To find the share of Si replaced by Ge at which the Young's modulus of FeSi2 (P4/mmm) comes to 285.93 GPa (within 6.00 GPa), I ran PBEsol calculations in the unnamed code. Runs were only possible at 0, 25, 50, 75 and 100 %, so the answer is limited to those points.

At 100 %, the first calculation comes out at 209.34 GPa. With the first run at the end of the range already too low, the search could only move one way. Running 50 % gave 267.11 GPa. The last two results, joined by a straight line, hit the target at roughly 34 %. So next is 25 %, giving 296.59 GPa. No setting hits the target. The target of 285.93 GPa lies between the results for 25 % and 50 %, two neighbouring settings, but neither is within tolerance. The closest is 25 % at 296.59 GPa, and a straight line between the two results reaches the target at about 34 %.